Tuning the density of CsF (rock salt) by pressure

We search for the pressure that brings the density of CsF (rock salt) to 4.814 g/cm³ within 0.030 g/cm³, using SevenNet-0 in SevenNet 0.13.0. Runs are available at 0, 1, 2, 3 and 4 GPa and at no other setting.

We start at 0 GPa and obtain 4.402 g/cm³.

With the value too low, the study turns to the side that the physics favours, because pressure raises the density. It runs 1 GPa and obtains 4.623 g/cm³.

A straight line through the last two runs reaches the target at about 1.9 GPa. The nearest available setting, 2 GPa, gives 4.806 g/cm³.

The result lies within the tolerance, which ends the search after three runs.